# A crystal with a given volume per atom among crystals of space group R-3m that contain oxygen

We search 10 crystals of space group R-3m that contain oxygen for a volume per atom of 15.471 Å³, allowing 0.300 Å³. One candidate at a time is calculated with PBE in VASP 6.6.1.

For all candidates, the mean atomic mass is known in advance:

```
candidate,mean atomic mass (u)
TiTaO4,49
LiCo7O8,34
Zr2HfTi2O10,41
Sn4BiSb3O14,58
Li3Ni3CuO8,26
BaHgO2,92
BaMnO2,56
Zn2GaIn3O8,48
Nb2BO,53
KPd2O3,50
```

Earlier results hold a useful trend for crystals of space group R-3m that contain oxygen. Their volumes per atom mostly rise with their mean atomic masses, so a higher mean atomic mass points to a larger volume per atom, and this guides the choice.

The calculation for TiTaO4, the first candidate, gives 10.143 Å³.

Too low, so we move to a higher mean atomic mass. For Sn4BiSb3O14, with 58 u, the result is 13.762 Å³.

The result is too low. With a higher mean atomic mass of 92 u, BaHgO2 is next and gives 25.033 Å³.

The search ends without a match. From the results so far and the rule that guided the search, the wanted crystal should have a mean atomic mass between 58 u and 92 u. None of the untried candidates falls in that range. The closest result is that of Sn4BiSb3O14, with 13.762 Å³.